We want to find the biaxial strain in the (0001) plane that brings the volume per atom of SiSn3Se8 (P-3m1) to 24.21 Å³, give or take 0.03 Å³, using PBE+D3(BJ) in VASP 6.6.1. Runs can be done at -2.25, -1.5, -0.75 and 0 %, but not at any setting in between or beyond.

The search begins at 0 %, with a result of 24.39 Å³. So far the value is too high. Since stretching a crystal usually gives it more volume, the next setting to try is −1.5 %, which gives 23.99 Å³.

A straight line through the last two runs reaches the target at about −0.67 %. The nearest available setting is −0.75 %, which gives 24.20 Å³. That is close enough to the target of 24.21 Å³, so the search ends after three runs.